Using MACE-MPA-0 in MACE, I searched 8 crystals of space group R-3m for a transverse speed of sound of 1.803 km/s, within 0.100 km/s, one calculation at a time. The mean atomic mass is already known for all candidates, as listed here:

| candidate | mean atomic mass (u) |
|---|---|
| Ti3AlN4 | 28 |
| MgZr4O8 | 40 |
| CuScO2 | 35 |
| AuAsO2 | 76 |
| Fe4Ni | 56 |
| MgAl2N2 | 21 |
| AuSbO2 | 88 |
| AuPO2 | 65 |

Earlier results for crystals of space group R-3m show that those with a higher mean atomic mass mostly have a lower transverse speed of sound, and I used this to guide my choice.

The search opens with Ti3AlN4, whose transverse speed of sound turns out to be 5.423 km/s.

Since the value is too high, I chose AuSbO2, with a mean atomic mass of 88 u, which is higher. The result is 1.360 km/s.

Fitting a straight line to the last two results suggests a mean atomic mass of about 81 u. The nearest remaining candidate, AuAsO2 with 76 u, gives 1.785 km/s.

So this is the crystal the search was meant to find.